Task: find the biaxial strain in the (100) plane at which the density of Sr2Nb2O7 (Cmc2_1) reaches 5.20 g/cm³, within 0.01 g/cm³. Calculations with r2SCAN in VASP. Runs are available only at -1.5, -1, -0.5 and 0 %.

Run 1, at 0 %: 5.14 g/cm³. The result is too low, and stretching a crystal usually lowers its density. That points to −0.5 %, which was run next and gives 5.17 g/cm³. From a linear fit to the last two runs, target near −1.00 %. Closest setting −1 % gives 5.21 g/cm³. That meets the tolerance. No further runs needed.